The question here is which biaxial strain in the (0001) plane brings the strain normal to the plane of ZnS (P6_3mc) to 1.1 %, within 0.1 %. We answer it with PBEsol calculations in SIESTA. The possible settings are -1.6, -0.8, +0.8 and +1.6 %. Runs at other values are not an option.

A first calculation at +0.8 % yields −0.5 %. Physics gives a clear hint here, since a crystal that is stretched in a plane usually gets thinner across it. As the value so far is too low, the next step is −1.6 %, which yields 1.1 %. This is close enough to the target of 1.1 %, and the search stops.